## Screening crystals that contain silicon by volume per atom

Among 14 crystals that contain silicon, which one has a volume per atom of 10.435 Å³ (within 0.400 Å³)? We compute candidates singly with PBEsol in the unnamed plane-wave code. The table below lists the known mean atomic mass of each candidate.

```
candidate     structure  mean atomic mass (u)
TiNi6Ir2Si3          Pm                 72.39
TiWSi2Ge2          P4mm                 72.19
Sr2MnSiO6         P-3m1                 35.43
Lu2Fe3Ru3Si4       P2/m                 77.75
SrZnSi         P6_3/mmc                 60.36
YSi2               R-3m                 48.36
LaRhSi            P2_13                 89.97
TaCo2Si2         I4/mmm                 71.00
NiPdSi2          Pmn2_1                 55.32
TiZn4SiO8         F-43m                 33.25
K2La2Si3O10      I4/mmm                 35.31
Si3N4             I-43d                 20.04
TiZn3NiSiO8         R3m                 32.77
YAgSi             P-62m                 74.95
```

For crystals that contain silicon, earlier results link a higher mean atomic mass mostly to a larger volume per atom. We pick candidates with this in mind.

A first calculation for Sr2MnSiO6 yields 11.825 Å³.

Since the value is too high, we choose TiZn3NiSiO8, with a lower mean atomic mass of 32.77 u, and obtain 10.045 Å³.

That matches the target 10.435 Å³ within the tolerance, and the search stops at this crystal after two runs.